### Locating the pressure that gives Ti2Si3C5 (P3m1) a chosen lattice parameter c

For Ti2Si3C5 (P3m1), the question is which pressure gives a lattice parameter c of 12.806 Å, to within 0.020 Å. It is answered with PBEsol calculations in Quantum ESPRESSO 7.5. Runs can be performed only at 0, 5, 10 and 20 GPa.

First run: 13.014 Å at 0 GPa.

So far the value is too high. It is known that pressure usually shortens the lattice parameters. Accordingly, 10 GPa is tried next and gives 12.812 Å. This is within the tolerance, so the search ends.